Worked example: the biaxial strain in the (001) plane at which V6O13 (C2/m) reaches a given mean nearest-neighbour distance

At what biaxial strain in the (001) plane does the mean nearest-neighbour distance of V6O13 (C2/m) reach 1.750 Å, to within 0.001 Å? We answer this with calculations using PBE in the unnamed plane-wave code. The calculations can be carried out only at the following settings: -1.5, -1, -0.5 and 0 %.

We begin at 0 % and obtain 1.763 Å.

As the current value is too high and stretching a crystal usually moves its atoms apart, the search moves to -1 %. This gives 1.754 Å.

Drawing a straight line through the two most recent results, we expect the target near -1.44 %. We therefore run at -1.5 %, the closest setting to hand, and obtain 1.750 Å.

This lies within the tolerance, so we are finished after three runs.